WMoSe4 (single layer): the biaxial strain in its plane required for a given mean nearest-neighbour distance

The biaxial strain in its plane at which the mean nearest-neighbour distance of WMoSe4 (single layer) reaches 2.5573 Å, within 0.0010 Å, was determined by calculations with PBE in VASP 6.6.1. The settings at which runs are possible are limited to 0, +1, +2 and +4 %.

The first run, at 0 %, gave 2.5451 Å. So far the value is too low. The next setting, +2 %, was picked on the side indicated by the fact that stretching a crystal usually moves its atoms apart, and it gave 2.5580 Å.

This lies within the tolerance, and the search was stopped after two runs. Exactly 2.5573 Å would be obtained at about +1.89 %, as estimated by interpolation between the runs.